The aim of this series is to determine at which biaxial strain in the (0001) plane the minimum direct gap of Sn3TeSe5 (R3) reaches 1.266 eV, within 0.006 eV. Calculations with DD-r2SCANH in the unnamed code are used to answer this. The structures used here were relaxed beforehand with r2SCAN+rVV10. The available settings are limited to -1.5, -0.75, 0, +0.75 and +1.5 %, and calculations at intermediate values are not possible.

The initial run was made at +0.75 % and produced 1.178 eV. To determine the direction of change, given that the value is too low, a second run was made at −0.75 %. It produced 1.252 eV. The direction of the last step was correct, but its size was not sufficient. Proceeding further to −1.5 % gave 1.268 eV. The search is therefore complete, having required three runs in total. An interpolation between the runs indicates that a value of exactly 1.266 eV corresponds to roughly −1.406 %.